The aim of this search is to find the strain along [001] under uniaxial stress at which the mean nearest-neighbour distance of ZrNbO4 (P4/mmm) reaches 2.1807 Å, within 0.0006 Å. The question is answered with PBE calculations in the unnamed plane-wave code. Runs can be carried out only at 0, +0.8, +1.6 and +2.4 %, so the answer has to be found among these settings.

The first calculation, at +2.4 %, gives 2.1915 Å. So far the value is too high. Since stretching a crystal usually moves its atoms apart, the next setting should lie on the side that corrects this, and +0.8 % was chosen. It gave 2.1841 Å. The last two runs define a straight line that crosses the target at about +0.06 %. Of the available settings, 0 % is closest, and it yields 2.1805 Å. This is close enough to the target to end the search, which took three runs in total.